**A crystal with a target minimum direct gap among crystals that contain silicon**

Here the goal is a minimum direct gap of 2.494 eV, to within 0.080 eV, among 12 crystals that contain silicon. I did the calculations one by one with RPBE in Quantum ESPRESSO 7.5. I took the crystal structures from an earlier relaxation with PBEsol and did not relax them again.

The mean atomic mass is already known for every candidate, as listed below.

```
candidate     structure  mean atomic mass (u)
Ti5Pt5Si2Ge3        R3m                 99.25
Si4Ge               R3m                 36.99
SiO2           fluorite                 20.03
ZrSiGe2O8            C2                 32.71
Ge2SiN4            Imma                 32.77
SiGe               Imm2                 50.36
Si2CN4           P2_1/m                 17.74
Si3SnC4            Pmm2                 31.38
ZnSiO3               Cm                 28.29
RuSi              P2_13                 64.58
OsSi              P2_13                109.16
Si3Ge               R3m                 39.22
```

I chose the next candidate using a trend from earlier results: for crystals that contain silicon, a higher mean atomic mass mostly means a smaller minimum direct gap. I started with Si3Ge, which gives 1.179 eV. That is too low. The next candidate has a lower mean atomic mass. It is Si2CN4, at 17.74 u, and it gives 2.490 eV. This crystal is the one I was searching for.